For ZrTi2Si2Ge (Cmmm), the strain along [100] under uniaxial stress was varied to bring the mean nearest-neighbour distance to 2.6214 Å, within 0.0008 Å. Each run was a PBE calculation in VASP 6.6.1. Runs were possible only at the settings -0.75, 0, +0.75 and +1.5 %, so the calculations were limited to these values.

The first run, at 0 %, gave 2.6269 Å.

At this point the value was too high. From physics, stretching a crystal usually moves its atoms apart. Following this, -0.75 % was run next and gave 2.6218 Å.

This met the target of 2.6214 Å within the tolerance, so the search was complete.